The question is at which pressure the lattice parameter c of Li2TaSbO6 (R3) reaches 13.559 Å, within 0.010 Å. Calculations with PBE in VASP 6.6.1 are used to answer it. No settings other than 0, 3, 6, 9 and 12 GPa can be run.

At 0 GPa, the first calculation gives 13.811 Å.

Because pressure usually shortens the lattice parameters, the search can respond to a value that is too high in a definite way. It continues with 6 GPa. That run gives 13.678 Å.

Fitting a straight line through the last two runs suggests about 11.4 GPa. At 12 GPa, the nearest available setting, the value is 13.560 Å.

This meets the target of 13.559 Å within the tolerance. Three runs were needed in total.

For reference, the runs are listed below. The order follows the sequence of the calculations.

```
pressure (GPa)   c (Å)
0               13.811
6               13.678
12              13.560
```